### Volume per atom across crystals that contain tantalum: finding a suitable candidate

The task is to find which of 8 crystals that contain tantalum has a volume per atom of 16.17 Å³, within 0.20 Å³. The volume per atom is computed with MACE-MPA-0 in MACE 0.3.16, one candidate at a time.

We already have the mean atomic mass for all candidates, as listed here.

| candidate | mean atomic mass (u) |
|---|---|
| Na2TaNbO6 (Cm) | 42 |
| Zr2TiTaSi8 (Cm) | 53 |
| LaTaSe4 (Cmc2_1) | 106 |
| Ta2WMoP4 (Pmm2) | 96 |
| Ta3Nb3As2P4 (Cm) | 91 |
| Ba3Ta2SnO9 (P-3m1) | 69 |
| HfTa2SiC2 (P3m1) | 99 |
| Ta2As3P (C2/m) | 103 |

Earlier results for crystals that contain tantalum show that those with a higher mean atomic mass mostly have a larger volume per atom. We use this to guide the choice of the next candidate.

The calculation for LaTaSe4, our first candidate, returns 26.90 Å³. To bring the value down toward the target, we try a lower mean atomic mass. Na2TaNbO6, at 42 u, gives 12.88 Å³. The last two results, joined by a straight line, indicate a mean atomic mass of about 57 u. The next candidate is therefore Zr2TiTaSi8, whose mean atomic mass of 53 u is closest, and the calculation gives 15.62 Å³. The result falls short, so we pick Ba3Ta2SnO9, with a higher mean atomic mass of 69 u. Its result is 16.08 Å³. That result is within the tolerance, so this crystal is the one sought.